Screening crystals that contain nitrogen by transverse speed of sound

This search asks which of 10 crystals that contain nitrogen has a transverse speed of sound of 3.930 km/s to within 0.100 km/s. Candidates are calculated one by one with PET-OMAD-S+D3(BJ), using UPET 0.3.1.

From earlier calculations, the candidates have the following volumes per atom.

```
candidate	volume per atom (Å³)
Si2Ge3SnN8 (Pm)	12.133
Al2Ga4P5N (C2)	17.810
ScInN2 (I4_1/amd)	11.606
AlGaIn4N6 (P3m1)	13.703
AlN (zinc blende)	10.312
ScAlIn2N4 (Cm)	13.521
YSc2Al2N5 (Cm)	10.498
ScIn2N3 (Cmc2_1)	14.743
Sc2Ga3InN6 (P-3m1)	10.283
Hf5GeN8 (Pm)	14.793
```

For crystals that contain nitrogen, earlier results suggest that as the volume per atom rises, the transverse speed of sound tends to fall. That helps in choosing which candidate to try. The first candidate is ScAlIn2N4, and its transverse speed of sound comes out as 3.160 km/s. Since the value is too low, we move to Si2Ge3SnN8, which has a smaller volume per atom (12.133 Å³). The result is 3.760 km/s. A linear estimate from the last two results places the target near a volume per atom of 11.740 Å³. The closest remaining candidate is ScInN2, with 11.606 Å³. It gives 4.181 km/s. The search ends here without a match. Going by the results so far and the rule that guided the search, the crystal we want should have a volume per atom between 11.606 Å³ and 12.133 Å³, but none of the candidates we have not yet tried falls in that range. The closest result was that of Si2Ge3SnN8, at 3.760 km/s.